The task is to find which of 10 crystals of space group Cm comes to a bulk modulus of 177 GPa, allowing 5 GPa. The candidates are calculated with PBEsol in the unnamed plane-wave code, one at a time. The following table shows the formation energy of the candidates, which is known from earlier calculations.

```
candidate     formation energy (eV/atom)
Al2InBi2As                         -0.03
Cd3HgTe2SeS                        -0.39
K2Li3TlI3Br3                       -1.44
Ga3InSb2As2                        -0.17
Al4In2Sb4AsP                       -0.12
ZnHg3Te2SeS                        -0.24
ZrHf2Pb3O9                         -2.56
AlGaIn3As5                         -0.26
B6AsN5                             -0.65
Al5Ga3Sb4As4                       -0.07
```

Earlier results for crystals of space group Cm show that those with a higher formation energy mostly have a lower value of the bulk modulus. This was used to guide the choice of candidates. B6AsN5 is calculated first, with a result of 296 GPa. The value is too high. The next choice is therefore Al2InBi2As, which has a higher formation energy of -0.03 eV/atom, and its result is 47 GPa. A straight line through the two latest results points to a formation energy near -0.35 eV/atom. The remaining candidate closest to this is Cd3HgTe2SeS (-0.39 eV/atom). The calculation yields 47 GPa. Since no untried candidate has a formation energy between -0.65 eV/atom and -0.39 eV/atom, which is where the results and the search rule place the wanted crystal, the search ends without a result. B6AsN5 came closest, with 296 GPa.